Problem: find the strain along [010] under uniaxial stress for which the minimum direct gap of InAlN2 (Cm) is 2.252 eV, within 0.005 eV. Method: calculations with HSE06@PBE, carried out in GPAW 26.7.0. All crystal structures had first been relaxed with r2SCAN, and the calculations start from these. We are restricted to runs at 0, +1.2, +2.4 and +3.6 %.

A first run is made at 0 %, and it gives 2.274 eV. Next comes +1.2 %, which gives 2.255 eV. It is chosen because the first run, made at the extreme setting, gave a value that was too high, so only settings on the opposite side are left to try. The search is therefore complete after two runs, with the result within the tolerance.